Among 12 crystals of three elements, we look for a transverse speed of sound of 3.39 km/s. Anything within 0.07 km/s will do. The transverse speed of sound comes from PET-OMAD-S calculations in UPET 0.3.1, done for one candidate after another.

Each candidate's mean nearest-neighbour distance is known from earlier calculations. The table lists them.

| candidate | structure | mean nearest-neighbour distance (Å) |
|---|---|---|
| ZrTaN2 | P-6 | 2.150 |
| In3AsN2 | I-4m2 | 2.264 |
| NaTaN2 | R-3m | 2.200 |
| Mg4CdS5 | R3m | 2.453 |
| Li6MgZn | P4/mmm | 2.810 |
| Ga3SbAs2 | P3m1 | 2.481 |
| La2SbAs | P4/mmm | 3.157 |
| Ti3Mo3C5 | Cm | 2.058 |
| Si4GeSn3 | Pm-3m | 2.745 |
| VCu3S4 | I-42m | 2.210 |
| LiIO3 | P6_3 | 1.928 |
| AlIn6As7 | I-4m2 | 2.602 |

Here a rule from crystals of three elements helps. As the mean nearest-neighbour distance goes up, the transverse speed of sound mostly goes down in these crystals. We choose accordingly. We start with Ti3Mo3C5. The result is 4.40 km/s. Since the value exceeds the target, the next candidate should have a larger mean nearest-neighbour distance. This is Mg4CdS5, at 2.453 Å, which yields 2.49 km/s. Fit a straight line to the last two points. The target falls at a mean nearest-neighbour distance of roughly 2.267 Å. We pick In3AsN2 (2.264 Å), the nearest one left. We get 2.13 km/s. This is a setback. In3AsN2 took us away from the target, against the rule of thumb. The mean nearest-neighbour distance alone does not decide the result. We go on. Since the value is too low, a crystal with a smaller mean nearest-neighbour distance is chosen next. This is ZrTaN2, with 2.150 Å, and it gives 3.80 km/s. From a straight line through the last two results, we expect the target near a mean nearest-neighbour distance of 2.178 Å. Among those left, NaTaN2 is nearest, with 2.200 Å. There we get 3.38 km/s. We have found the crystal we were looking for. The search is over.